## Search among crystals that contain titanium for a target shear modulus

This section describes a search among 11 crystals that contain titanium for a shear modulus of 51 GPa, with a tolerance of 4 GPa. Calculations are performed with SevenNet-l3i5 in SevenNet, one candidate at a time. Below, each candidate is listed with its volume per atom from earlier calculations.

\begin{tabular}{lrr}
\hline
candidate & structure & volume per atom (Å³) \\
\hline
Hf4TiCN4 & R3m & 11.5 \\
Ti3C2N & I4/mmm & 10.1 \\
ZrTi2C & Cmmm & 15.9 \\
ZrTiMo2C4 & C2/m & 11.0 \\
TiNbSiC & R3m & 13.5 \\
TiCd2O4 & Pbam & 12.4 \\
TiZn3 & Cu3Au type & 15.1 \\
NaLiTi4O8 & F-43m & 11.4 \\
TiCo6Si6 & P6/mmm & 11.8 \\
HfTiTa2O8 & Cmm2 & 12.0 \\
Ti4TaAlGa4 & C2/m & 16.0 \\
\hline
\end{tabular}

Earlier results for crystals that contain titanium show that those with a larger volume per atom mostly have a lower shear modulus. This is used to guide the choice of candidates.

The search starts with ZrTi2C, which gives 28 GPa. This result is below the target, so a crystal with a smaller volume per atom is taken next: TiNbSiC, whose volume per atom is 13.5 Å³. It gives 69 GPa. A linear estimate from the last two results places the target near a volume per atom of 14.6 Å³. The closest remaining candidate is TiZn3, at 15.1 Å³, which yields 36 GPa. The search was concluded without a match after three runs. Based on the results obtained and the rule used to guide the search, the sought crystal is expected to have a volume per atom between 13.5 Å³ and 15.1 Å³, but none of the untried candidates falls within this range. The closest result was obtained for TiZn3, with 36 GPa.